### The formation energy of crystals that contain silicon and the selection of a candidate

This section seeks, among 13 crystals that contain silicon, one whose formation energy is -0.730 eV/atom within 0.100 eV/atom. Each candidate is calculated in turn with PBE+U in VASP 6.6.1. Already known for all candidates, the mean atomic mass is collected in the table below.

<table>
<tr><th>candidate</th><th>structure</th><th>mean atomic mass (u)</th></tr>
<tr><td>Eu6Zn15Al8Si</td><td>Fm-3m</td><td>71.21</td></tr>
<tr><td>ZnNiSi2O6</td><td>C2/c</td><td>27.62</td></tr>
<tr><td>Y2NiSi4O12</td><td>C2/m</td><td>28.46</td></tr>
<tr><td>SrVSiO5</td><td>C2/c</td><td>30.83</td></tr>
<tr><td>Gd2Pd7Si3</td><td>P6/mmm</td><td>95.31</td></tr>
<tr><td>RbCrSiO4</td><td>Cc</td><td>32.79</td></tr>
<tr><td>GdFe4Si2</td><td>P4_2/mnm</td><td>62.40</td></tr>
<tr><td>Eu2SiS4</td><td>P2_1/m</td><td>65.75</td></tr>
<tr><td>GdPt2Si2</td><td>P4/nmm</td><td>120.72</td></tr>
<tr><td>EuSiPbO4</td><td>P2_12_12_1</td><td>64.46</td></tr>
<tr><td>LuCoSi2O7</td><td>Cmme</td><td>36.55</td></tr>
<tr><td>RbCoSiO4</td><td>Pnma</td><td>33.78</td></tr>
<tr><td>MnCu2SiO4</td><td>Pc</td><td>34.26</td></tr>
</table>

As earlier results for crystals that contain silicon show, those with a higher mean atomic mass tend to have a higher formation energy, which serves as a guide in choosing candidates. First, EuSiPbO4 is calculated, giving a formation energy of -2.850 eV/atom. The result is too low, so the next candidate should have a higher mean atomic mass: Gd2Pd7Si3, at 95.31 u, which gives -0.731 eV/atom. With this result inside the tolerance, the search among crystals ends after two runs.